For SiSn (P6_3mc), we search for the biaxial strain in the (0001) plane that brings the volume per atom to 26.299 Å³, accepting any result within 0.030 Å³. All runs use PBEsol in the unnamed plane-wave code. Runs are available at -1.5, -1, -0.5 and 0 % and at no other settings.

The search opens with a run at 0 %, which gives 26.914 Å³.
The value obtained so far is too high. Since stretching a crystal usually gives it more volume, the next run uses -1 %, which gives 26.497 Å³.
The linear estimate from the last two runs is about -1.47 %. The nearest setting we can use is -1.5 %, and it gives 26.291 Å³.
So -1.5 % is the setting we were looking for. It gives 26.291 Å³, close enough to 26.299 Å³.

All runs discussed so far are collected in the following table, in the order they were carried out.

```
strain (%)  volume per atom (Å³)
0                         26.914
-1                        26.497
-1.5                      26.291
```